The aim of this search is to identify, among 9 crystals of space group R3m, one whose minimum direct gap equals 2.253 eV to within 0.060 eV. Each candidate was calculated individually with VASP 6.6.1 at the r2SCAN+D4 level. Prior to these calculations, the geometries were optimised with r2SCAN.

The table below lists the candidates together with their mean atomic mass, which is known in advance.

```
candidate  mean atomic mass (u)
MgZnO2                     30.4
Al7Sb3As4                  61.0
InGaZnO4                   44.8
Al2SbAs                    62.7
GaIn3P4                    67.3
MgZnS2                     38.5
B2SbAs                     54.6
Al3Ga2P5                   37.5
MgCdS2                     50.2
```

Earlier results for crystals of space group R3m show that those with a higher mean atomic mass mostly have a smaller minimum direct gap, and this trend was used to guide the choice of candidates. We began with B2SbAs, obtaining a minimum direct gap of 1.556 eV. Being below the target, this result points to a lower mean atomic mass. InGaZnO4, with 44.8 u, was therefore calculated next and gives 1.721 eV. The value lies below the target. The next candidate, MgZnS2, has a lower mean atomic mass of 38.5 u and yields 3.014 eV. The search ended without success. Judging from the values already computed and from the rule by which candidates were chosen, a suitable crystal would have its mean atomic mass in the range 38.5 u to 44.8 u. No remaining candidate meets this condition. Of those calculated, InGaZnO4 came closest, at 1.721 eV.